Screening crystals of space group R32 for a target band gap

Which of 12 crystals of space group R32 has a band gap of 2.7 eV, to within 0.2 eV? The band gap is calculated with LDA in FLEUR MaX-R8.1, one candidate at a time. It should be borne in mind that the atomic positions and cell shapes come from a prior relaxation with PBEsol. The table lists the candidates together with their mean atomic masses, which are already known.

| candidate | mean atomic mass (u) |
|---|---|
| Zr3Mo3Si2 | 77.2 |
| BaAl2SnO6 | 40.6 |
| Co5Pd | 66.8 |
| PtRh5B6 | 64.5 |
| BaZr3O6 | 50.7 |
| AlGaO3 | 28.9 |
| LaYAl2O6 | 37.8 |
| LaAl2BiO6 | 49.8 |
| MgSnO3 | 38.2 |
| Y2SnPbO6 | 60.0 |
| Ni3S2 | 48.0 |
| ScInO3 | 41.6 |

In earlier results for crystals of space group R32, those with a higher mean atomic mass have mostly had a smaller band gap, so we choose candidates with this in mind.

For the first candidate, Ni3S2, we obtain a band gap of 0.0 eV. That is too low, so we turn to a crystal with a lower mean atomic mass: AlGaO3, whose mean atomic mass is 28.9 u. It gives 4.0 eV. The straight line through the last pair of results reaches the target at a mean atomic mass of about 35.1 u. We therefore take LaYAl2O6, whose mean atomic mass is 37.8 u, and find 4.5 eV. Contrary to the rule of thumb, LaYAl2O6 takes us further from the target. Clearly the mean atomic mass does not settle the matter alone, and we continue. To bring the value down, we move to ScInO3, whose mean atomic mass of 41.6 u is higher. Its result is 2.8 eV. This is the crystal that meets the target of 2.7 eV, and we stop after four runs.